The target is a bulk modulus of 116.06 GPa, within 8.00 GPa. The candidates are 14 elemental crystals. One candidate at a time is calculated with optB88-vdW in VASP 6.6.1. The table below lists one value per candidate. That value is the volume per atom, taken from earlier calculations.

| candidate | structure | volume per atom (Å³) |
|---|---|---|
| Pd | fcc | 15.2 |
| Ag | fcc | 17.6 |
| Mo | bcc | 15.8 |
| Rh | fcc | 14.0 |
| Nb | bcc | 18.3 |
| Cu | fcc | 11.9 |
| Ge | P4_32_12 | 22.0 |
| Ti | hcp | 17.0 |
| Te | P3_121 | 34.7 |
| Mn | bcc | 10.8 |
| Al | fcc | 16.6 |
| Zr | fcc | 22.9 |
| Si | diamond | 20.4 |
| Ti | fcc | 17.0 |

Among elemental crystals, a larger volume per atom mostly goes with a lower bulk modulus. This rule comes from earlier results. It is used to pick the next candidate.

The search starts with Cu. The result is 140.25 GPa. The value is too high. The search moves to a larger volume per atom. For Rh, with 14.0 Å³, the result is 260.34 GPa. The calculation for Rh did not bring the target closer. Clearly the volume per atom does not decide alone. The search continues. Since the result lies above the target, I pick Zr, whose volume per atom is larger at 22.9 Å³. It gives 93.28 GPa. If the last two results are joined by a straight line, the target corresponds to a volume per atom of roughly 21.7 Å³. Among those not yet calculated, Ge (22.0 Å³) is nearest, and the result is 51.53 GPa. The result for Ge moved away from the target. This runs against the rule of thumb. So the volume per atom is not all that counts. The search goes on. A result that is too low calls for a smaller volume per atom. The candidate Ti (hcp) has 17.0 Å³. It yields 116.35 GPa. This crystal is the one that was looked for.